Target: a formation energy of −0.8659 eV/atom, within 0.0300 eV/atom, among 13 crystals that contain nickel. Candidates are computed one by one using PBE in GPAW. Below are the mean nearest-neighbour distances of the candidates, as found in earlier calculations.

| candidate | structure | mean nearest-neighbour distance (Å) |
|---|---|---|
| MnNiO2 | I4_1/amd | 2.1119 |
| NiPtRu2 | P2/m | 2.6651 |
| Ni2Pt2IrSi4 | P3m1 | 2.3695 |
| AlCo2Ni | I4/mmm | 2.5126 |
| Co2NiIr | Pmm2 | 2.5348 |
| NiBi | NiAs type | 2.6842 |
| Al6NiRh2Ru3 | Immm | 2.5725 |
| FeNiB2 | Amm2 | 1.9636 |
| NiIr2Si6 | P-3m1 | 2.4193 |
| SrTiNi2Sb2 | R3m | 2.5602 |
| MnNiPI | P3m1 | 2.4737 |
| InNi2Ge | Heusler | 2.6559 |
| Nb4Ni3P8 | P-4m2 | 2.3991 |

Earlier results show that, for crystals that contain nickel, the formation energy is mostly higher when the mean nearest-neighbour distance is larger. This guides which candidate comes next. We start with NiBi, which gives −0.0282 eV/atom. Since the value is too high, we pick MnNiO2 with its smaller mean nearest-neighbour distance (2.1119 Å) and obtain −0.8595 eV/atom. That is within tolerance. This crystal is the one looked for, and the search ends.